## Biaxial strain in the (001) plane as a control parameter for the density of CoNi2PdSi4 (Pm)

For CoNi2PdSi4 (Pm), the biaxial strain in the (001) plane required to bring the density to 6.687 g/cm³, within 0.020 g/cm³, was established by a series of MS-B86bl calculations with VASP 6.6.1. Only the settings -3, -1.5, 0, +1.5 and +3 % could be sampled in the calculations.

A value of 6.580 g/cm³ resulted from the initial run at 0 %. The value obtained so far was too low. Since stretching a crystal usually lowers its density, the search moved to -3 %, which gave 6.791 g/cm³. A linear estimate based on the last two results places the target near -1.5 %. The closest available setting is -1.5 %, at which 6.685 g/cm³ was obtained. The deviation from the target of 6.687 g/cm³ is smaller than the tolerance, and the search was stopped at this point.

The table below gives all of the preceding runs, arranged in the order of their execution.

```
strain (%)  density (g/cm³)
0                     6.580
-3                    6.791
-1.5                  6.685
```